Out of 11 crystals of space group P3m1, I want one whose maximum zone-centre phonon frequency without LO shift comes to 378 cm⁻¹ within 20 cm⁻¹. The calculations use PET-OMAD-S in UPET, and I do them for one candidate at a time.

Earlier calculations give the volume per atom for each candidate, as follows.

```
candidate	volume per atom (Å³)
AlInAsP	24.07
Zn6Cd2SeS7	20.91
Mg2AsI	31.16
MgCd5Se3S3	26.06
In6AsPN4	18.78
Ga5BP2N4	12.70
WSiN2	10.40
AlGa3PN3	13.17
Ta2NbMoC2	13.28
In3B3AsP5	18.13
Si5Ge	20.41
```

Earlier results for crystals of space group P3m1 show that those with a larger volume per atom mostly have a lower maximum zone-centre phonon frequency without LO shift. This relation guides the choice among the candidates.

I began with In3B3AsP5. Its maximum zone-centre phonon frequency without LO shift comes out as 701 cm⁻¹. That is too high, so the next candidate should have a larger volume per atom. I chose MgCd5Se3S3, whose volume per atom is 26.06 Å³. It gives 350 cm⁻¹. A straight line through the last two results puts the target at a volume per atom of about 25.43 Å³. Of the remaining candidates, AlInAsP comes nearest (24.07 Å³), and it gives 378 cm⁻¹. That is within tolerance of the target, so this is the crystal the search was for.